## Screening films with (11-20) faces by electron affinity

We calculate the electron affinity of 13 films with (11-20) faces one after the other with LDA in VASP 6.6.1, until a value lies within 0.060 eV of 4.121 eV. The geometries come from a prior relaxation with PBE.

Earlier calculations already provide the band gap for each candidate. These values are:

| candidate | crystal structure | film | band gap (eV) |
|---|---|---|---|
| LiGaSe2(11-20) | R3m | 6.1 Å | 1.3 |
| CaMg2Bi2(11-20) | P-3m1 | 7.2 Å | 0.4 |
| SiGe2Sn(11-20) | R3m | 8.4 Å, H-capped | 0.8 |
| B2PN(11-20) | R3m | 7.3 Å | 0.1 |
| LiTaO3(11-20) | R3c | 10.4 Å | 3.3 |
| ScAlInN3(11-20) | P3m1 | 9.4 Å | 0.4 |
| CaMg2BiAs(11-20) | – | 10 Å, As at the surface | 0.6 |
| ScAlO3(11-20) | R3c | 10.2 Å | 3.8 |
| AlBN2(11-20) | P3m1 | 8.6 Å | 2.7 |
| AlGaSbAs(11-20) | P3m1 | 8.5 Å | 1.0 |
| Al2AsP(11-20) | R3m | 4.0 Å | 2.0 |
| Si2GeSn(11-20) | P3m1 | 8.2 Å, H-capped | 1.3 |
| AlN(11-20) | wurtzite | 9.4 Å | 2.9 |

Within films with (11-20) faces, earlier results link a larger band gap to a smaller electron affinity in most cases. Candidates are chosen with this in mind. The first candidate is Si2GeSn(11-20), with an electron affinity of 3.608 eV. The result falls short of the target. Moving to a smaller band gap, we take CaMg2Bi2(11-20) (0.4 eV), which gives 4.122 eV. The search therefore ends: this is the crystal sought.